Biaxial strain in the (0001) plane as a means of adjusting the band gap of ScFeBi2O6 (R3)

We sought the biaxial strain in the (0001) plane at which the band gap of ScFeBi2O6 (R3) reaches 0.83 eV, within 0.01 eV, using PBEsol calculations in the unnamed plane-wave code. Only the settings -1, 0, +1 and +2 % can be computed.

The initial run at +1 % resulted in 0.91 eV. The value was too high, but one run cannot show the direction. We therefore ran a second calculation at 0 % and obtained 0.87 eV. Drawing a straight line through the last two results gives about -1.0 % for the target. The closest setting available, -1 %, gave 0.83 eV. The target of 0.83 eV was met at -1 %, with 0.83 eV, after three runs.